The question is which of 9 crystals of space group R-3m comes within 3.0 GPa of a shear modulus of 19.4 GPa. Calculations with PET-OMat-S in UPET 0.3.1 check one candidate at a time.

Earlier calculations supply the mean nearest-neighbour distances listed here for all candidates.

| candidate | mean nearest-neighbour distance (Å) |
|---|---|
| Zr4HfN5 | 2.28 |
| TiCdN2 | 2.19 |
| Al5Ni2 | 2.52 |
| In2TeN | 2.64 |
| Cs4PBr | 3.56 |
| Zr5SiN8 | 2.06 |
| Al3Co | 2.54 |
| TaWN | 2.19 |
| Cr6GaSi | 2.48 |

For crystals of space group R-3m, earlier results link a larger mean nearest-neighbour distance to a lower shear modulus in most cases. The search uses this to pick candidates. The first candidate is Cs4PBr, with a shear modulus of 3.5 GPa. The result stays under the target. The next candidate, In2TeN, has a smaller mean nearest-neighbour distance (2.64 Å) and gives 19.6 GPa. That is within the tolerance, so this crystal is the one sought. The search stops here.